**Strain along [001] under uniaxial stress as a control on the transverse strain of AlGa3SbAs3 (Cm)**

This section traces a search for the strain along [001] under uniaxial stress at which the transverse strain of AlGa3SbAs3 (Cm) equals 0.168 %, within 0.040 %, based on PET-OMat-S calculations performed in UPET 0.3.1. Calculations are available only at the following settings: -1.6, -0.8, +0.8 and +1.6 %.

The search opens with a run at +1.6 %, which gives -0.341 %. The current value is too low, and the physics offers a clear guide here: a crystal that is stretched in one direction usually shrinks across it. Following this, the search turns to +0.8 %, where the value is -0.169 %. A linear estimate from the last two results places the target near -0.77 %. We therefore run at -0.8 %, the closest available setting, and obtain 0.189 %. This meets the target of 0.168 % within the tolerance, which concludes the search after three runs.